Which share of W replaced by Ta gives W (bcc) the volume per atom we want

The question here is at which share of W replaced by Ta the volume per atom of W (bcc) reaches 17.65 Å³, within 0.10 Å³. We answer it with PBEsol calculations in VASP. The available settings are 0, 25, 50, 75 and 100 %, and no others can be run.

The first run, at 75 %, gives 17.07 Å³.

That falls short of the target. To see which way to go we need a second run, at 25 %, and it gives 16.09 Å³.

Wrong direction. We go to the other side instead, at 100 %, and get 17.67 Å³.

With that, the result is inside the tolerance and no further runs are needed.

For reference, interpolation between the runs gives about 99.2 % for exactly 17.65 Å³.

The table below collects every run from this page, in the order they were made.

| share replaced (%) | volume per atom (Å³) |
|---|---|
| 75 | 17.07 |
| 25 | 16.09 |
| 100 | 17.67 |